**LiAlGe (half-Heusler): solving for the share of Ge replaced by Si that yields a given bulk modulus**

Goal of this workflow: a bulk modulus of 61.00 GPa (within 0.40 GPa) for LiAlGe (half-Heusler), reached by adjusting the share of Ge replaced by Si. Each run is a PET-OMAD-S calculation in UPET. You can choose from 0, 25, 50, 75 and 100 %. Other settings cannot be run.

We start at 0 % and get 58.29 GPa. With the first run at the end of the range already too low, every remaining candidate lies on one side. The workflow picks 25 % and obtains 58.85 GPa. The last step went the right way but not far enough, so we go further, to 50 %. It gives 60.87 GPa. Since the value is within the tolerance, the workflow stops at this point.